We want the minimum direct gap of GeSe (Pnma) to equal 0.72 eV, within 0.01 eV. The setting we vary is the strain along [001] under uniaxial stress. Each run is a rev-vdW-DF2 calculation in VASP. Only the following settings can be chosen for a run: -4.5, -3, -1.5 and 0 %.

Our starting point is −4.5 %. There the calculation gives 0.66 eV. A result that is too low at the outermost setting leaves only one direction open. The subsequent run therefore used −1.5 %, for which the value was 0.79 eV.

Draw a straight line through the last two runs. It reaches the target at about −3.1 %. The nearest available setting is −3 %, which gives 0.72 eV. This result is within the tolerance. No more runs are needed.